At which share of W replaced by In does W (bcc) have a lattice parameter a of 3.82 Å? A deviation of up to 0.03 Å is accepted. The search uses PBE calculations run in Quantum ESPRESSO. Only the settings 0, 25, 50, 75 and 100 % are available for runs.

The search starts at 75 %. The result is 3.52 Å. This value is too low. One run does not show which way to go. A second run is therefore made at 25 %. It gives 3.25 Å.

The last step went the wrong way. The next run is at 100 %, on the other side. It gives 3.82 Å. The tolerance is met. The search concludes with three runs in total.